Our question is which of 12 crystals of space group I-42m that contain sulfur has a lattice parameter a equal to 5.641 Å, within a tolerance of 0.010 Å. We answer it by calculating one candidate at a time, with SevenNet-0 in SevenNet. The following table lists the known mean atomic mass of each crystal.

| candidate | mean atomic mass (u) |
|---|---|
| Cu2HgSnS4 | 71.83 |
| Mg2GaCuS4 | 38.76 |
| ZnCu2PbS4 | 65.99 |
| ZnAg2GeS4 | 60.25 |
| CoAg2SnS4 | 65.20 |
| Ba3Sr3Pb2SO | 113.73 |
| ZnAg2SnS4 | 66.01 |
| Zn2InAgS4 | 60.21 |
| FeCu2SnS4 | 53.74 |
| Zn2GaAgS4 | 54.57 |
| ZnAg2SiS4 | 54.68 |
| ZnAg2PbS4 | 77.07 |

Earlier results for crystals of space group I-42m that contain sulfur show that those with a higher mean atomic mass mostly have a larger lattice parameter a. We use this trend to guide our choice.

1. We begin with Mg2GaCuS4. Its lattice parameter a comes out as 5.536 Å.
2. This is too low, so we next choose a crystal with a higher mean atomic mass: FeCu2SnS4, whose mean atomic mass is 53.74 u. It gives 5.474 Å.
3. Contrary to the rule of thumb, FeCu2SnS4 moves the result away from the target. We should keep in mind that other factors besides the mean atomic mass play a part. Since the value is too low, the next candidate should have a higher mean atomic mass. We take Zn2InAgS4 (60.21 u) and find 5.646 Å.

This is the crystal we were looking for, and the search ends here after three runs.